This section determines the share of Sn replaced by Ge for which CdSnAs2 (I-42d) attains a lattice parameter c of 11.7464 Å, to within 0.0300 Å, using MS-PBEl calculations in VASP. For this question, the available settings are 0, 25, 50, 75 and 100 %. Runs at any setting in between cannot be made.

At 75 %, the first run gives a value of 11.5923 Å. With the value below the target and only one run available, it is not clear in which direction to proceed, so the setting is tried at 50 % as well. This gives 11.7435 Å. The value now agrees with the target of 11.7464 Å within the tolerance, and the search is complete after two runs.